# How the share of O replaced by S can bring LuYO3 (R32) to a wanted lattice parameter c

At which share of O replaced by S does the lattice parameter c of LuYO3 (R32) come to 15.97 Å, within 0.20 Å? This question is answered here with r2SCAN calculations in VASP. Only the settings 0, 16.7, 50, 83.3 and 100 % were available for the runs.

Starting at 83.3 %, the calculation returns 17.70 Å. This is too high, and one run alone does not show which way to go, so a second run was made at 50 %, which gives 17.41 Å.

The previous step went the right way without getting far enough, and so the next run at 16.7 %, further on, gives 15.83 Å. Since this result lies within the tolerance, the search was complete after three runs. By interpolating between the runs, exactly 15.97 Å would correspond to a setting of about 19.7 %.